The aim here is to find the thickness of a film with (11-20) faces at which MgCdTe2 (P3m1) has a minimum direct gap of 2.587 eV, give or take 0.030 eV. Each run uses PBEsol in GPAW 26.7.0. For this, the options are 4.6, 6.9, 9.1 and 11.4 Å, with nothing outside that list.

The search opens with a run at 6.9 Å. The result is 2.184 eV. The value is too low so far. One run is not enough to tell which direction helps, so we try 4.6 Å next, which gives 2.605 eV. Close enough to 2.587 eV, so no further runs are needed.